## Finding the biaxial strain in the (11-20) plane at which NaRhO2 (R-3m) reaches the wanted volume per atom

To see where the volume per atom of NaRhO2 (R-3m) comes to 11.07 Å³ within 0.02 Å³, I varied the biaxial strain in the (11-20) plane and calculated each case with PBEsol in Quantum ESPRESSO. Runs are possible only at 0, +1, +2 and +3 %.

I started at 0 % and got 10.78 Å³. The last result was too low, and since stretching a crystal usually gives it more volume, +2 % was the sensible next setting. That run gave 11.08 Å³. This is close enough to 11.07 Å³, and the search ended with that run. Exactly 11.07 Å³ should be reached near +1.93 %, interpolating between the results.